We searched 11 crystals of the CdI2 type for one with a lattice parameter a of 3.67 Å, within 0.03 Å. Each candidate was calculated in turn with PBEsol in the unnamed plane-wave code.

The known mean atomic mass of every candidate is listed below.

<table>
<tr><th>candidate</th><th>mean atomic mass (u)</th></tr>
<tr><td>TaS2</td><td>81.7</td></tr>
<tr><td>CdI2</td><td>122.1</td></tr>
<tr><td>MgBr2</td><td>61.4</td></tr>
<tr><td>TiS2</td><td>37.3</td></tr>
<tr><td>SnSe2</td><td>92.2</td></tr>
<tr><td>PtSe2</td><td>117.7</td></tr>
<tr><td>HfS2</td><td>80.9</td></tr>
<tr><td>ReTe2</td><td>147.1</td></tr>
<tr><td>TiTe2</td><td>101.0</td></tr>
<tr><td>MgI2</td><td>92.7</td></tr>
<tr><td>ZrSe2</td><td>83.1</td></tr>
</table>

For crystals of the CdI2 type, earlier results show that the lattice parameter a is mostly larger where the mean atomic mass is higher. The search made use of this. We began with HfS2, which gives 3.55 Å. To raise the result, we chose MgI2, whose mean atomic mass is higher (92.7 u). This gives 4.06 Å. A straight line through the last two results puts the target at a mean atomic mass of about 83.7 u. Of the remaining candidates, ZrSe2 comes nearest (83.1 u). It gives 3.66 Å. This crystal meets the target of 3.67 Å, and the search ends.